Using PBE in CP2K, we calculate the effective electron mass of 11 crystals that contain zirconium one by one until a value of 0.53 mₑ, within 0.07 mₑ, is found.

As a starting point, the table below gives the band gap of each candidate, taken from earlier calculations.

```
candidate	band gap (eV)
Ce3ZrO8 (Pm-3m)	1.89
Zr3GeO8 (Immm)	1.97
BaSrZrPbO6 (Pmm2)	1.37
Zr3Ge3N8 (R3)	1.15
Y2ZrHgO6 (P2_1/c)	2.36
KLaZr2O6 (I-42m)	3.51
Zr2HfTiO8 (P-42m)	3.33
NaLaZr2O6 (Cm)	3.44
Ba2SrZr3O9 (Cmmm)	3.10
Zr3N4 (I-43d)	1.49
ZrHfGe2O8 (P-4m2)	0.88
```

Earlier results for crystals that contain zirconium show a tendency for the effective electron mass to be larger when the band gap is larger. This is used to guide the selection.

For Zr3Ge3N8, the first candidate, the effective electron mass comes out as 0.36 mₑ.

With the result below the target, we continue with BaSrZrPbO6, whose band gap is larger at 1.37 eV. It gives 0.32 mₑ.

The result for BaSrZrPbO6 moved away from the target, against the rule of thumb, so the band gap is not all that counts. The search continues. Since the result is too low, the next candidate should have a larger band gap. We choose Zr3N4, with 1.49 eV, and obtain 0.57 mₑ.

This value agrees with the target of 0.53 mₑ within the tolerance, so this crystal is the one looked for.